To find which of 8 films that contain nitrogen reaches a band gap of 0.83 eV within 0.05 eV, the candidates are calculated one after another with VASP at the r2SCAN level. The mean nearest-neighbour distance of each candidate is known from earlier calculations and is listed in the following table.

| candidate | crystal structure | film | mean nearest-neighbour distance (Å) |
|---|---|---|---|
| ThN(001) | rock salt | 7.7 Å | 2.5217 |
| Ti3MoN2(010) | Imm2 | 4.2 Å | 2.0118 |
| Sc2AlN3(001) | I4/mmm | 6.5 Å | 2.0468 |
| Ti2CN(010) | Cmmm | 10.6 Å | 2.0723 |
| Al2InPN2(11-20) | P3m1 | 6.9 Å | 1.9626 |
| InAlN2(11-20) | R3m | 6.6 Å | 1.8968 |
| ZnGeN2(10-10) | R-3m | 5.1 Å | 1.9208 |
| GaAlN2(11-20) | P3m1 | 6.3 Å | 1.8421 |

The choice of candidates was guided by earlier results for films that contain nitrogen, in which a larger mean nearest-neighbour distance is mostly accompanied by a smaller band gap. The first calculation, for Ti2CN(010), returns 0.00 eV. Because the last value is too low, InAlN2(11-20) is chosen next for its smaller mean nearest-neighbour distance of 1.8968 Å, yielding 1.30 eV. A straight line through the last two results puts the target at a mean nearest-neighbour distance of about 1.9603 Å. Of the remaining candidates, Al2InPN2(11-20) comes nearest with 1.9626 Å, and it gives 0.82 eV. This value matches the target of 0.83 eV within the tolerance, so this crystal is the one sought.